## A target Fermi velocity among crystals of two elements

We have 11 crystals of two elements and want the one whose Fermi velocity is 2.57 ×10⁵ m/s, within 0.20 ×10⁵ m/s. Each candidate gets its own LDA (VWN) calculation in FLEUR, one after another. Before any of this, the structures had been relaxed with a different method, PBE+D3(BJ).

Each candidate's mean atomic mass is already available, as listed here:

| candidate | structure | mean atomic mass (u) |
|---|---|---|
| InSe | rock salt | 97 |
| HgS | rock salt | 116 |
| NbSe2 | R3m | 84 |
| LaI2 | I4/mmm | 131 |
| TaSe2 | R-3m | 113 |
| TaS2 | CdI2 type | 82 |
| IrTe2 | CdI2 type | 149 |
| NiTe | R-3m | 93 |
| BiI | rock salt | 168 |
| HfTe2 | CdI2 type | 145 |
| NbS2 | R3m | 52 |

For crystals of two elements, earlier results show that the mean atomic mass and the Fermi velocity mostly rise together, with a higher mean atomic mass going along with a higher Fermi velocity, and that guides the search.

We start with TaSe2, and its Fermi velocity comes out as 5.28 ×10⁵ m/s. The result is too high, so a crystal with a lower mean atomic mass comes next: NbSe2, with a mean atomic mass of 84 u. It gives 2.63 ×10⁵ m/s. That settles it: this crystal is the one we were looking for.